Goal: a volume per atom of 15.18 Å³ (tolerance 0.01 Å³) for Ti2AlCu (Cmmm), by adjusting the strain along [100] under uniaxial stress. Method: r2SCAN in VASP. I can only run calculations at the following settings: 0, +1.2, +2.4 and +3.6 %.

I began with a run at 0 %, which gave 15.08 Å³. The value so far is too low. Since stretching a crystal usually gives it more volume, I moved to +1.2 %, which gave 15.15 Å³. The value moved the right way, but not enough. The next run, at +3.6 %, gave 15.22 Å³. From a straight line through the last two runs I expected the target near +2.2 %. The run at +2.4 %, the nearest setting, gave 15.18 Å³. The result lies within the tolerance of the target, so no further runs are needed.